Target: a lattice parameter a of 4.7041 Å ± 0.0030 Å for Mg2SiSnN4 (I-4). Parameter varied: pressure. Method: PET-OMat-S+D3(BJ), UPET. Calculations can be carried out at the following settings only: 0, 2, 4 and 8 GPa.

First setting: 4 GPa. Result: 4.6681 Å. At this stage the result is too low, and pressure usually shortens the lattice parameters. Setting 2 GPa is therefore run next. It gives 4.6846 Å. On a linear estimate the target lies at about -0.4 GPa. Of the settings available, 0 GPa is nearest. It gives 4.7026 Å. The value is within the tolerance, which ends the search after three runs.